**Screening crystals of space group C2/m for a given Young's modulus**

Among 11 crystals of space group C2/m, the search looks for a Young's modulus of 71.47 GPa, allowing 10.00 GPa. Each candidate is calculated separately with PET-OMAD-S in UPET. Earlier calculations give the formation energy of each candidate:

```
candidate   formation energy (eV/atom)
Zr5Nb2N7                       -1.7450
Hf4ZnGa6Ag                     -0.3902
YScAl2N4                       -1.5275
Hf3Ti4N7                       -1.9322
Hf6C5                          -0.9742
Ge3SnS4                        -0.3164
MgSnC2N4                       -0.2399
Zr4ZnPt                        -0.4555
TaMo3N4                        -0.7620
ZrHf4C5                        -0.9939
TiNbAl6                        -0.4130
```

The search is guided by earlier results for crystals of space group C2/m, in which a higher formation energy mostly came with a lower Young's modulus.

The calculation for Hf4ZnGa6Ag comes first and yields 177.91 GPa.

This is too high, so the next candidate has a higher formation energy: MgSnC2N4, with -0.2399 eV/atom. It gives 75.99 GPa.

With this result inside the tolerance, the crystal is identified and the search is complete after two runs.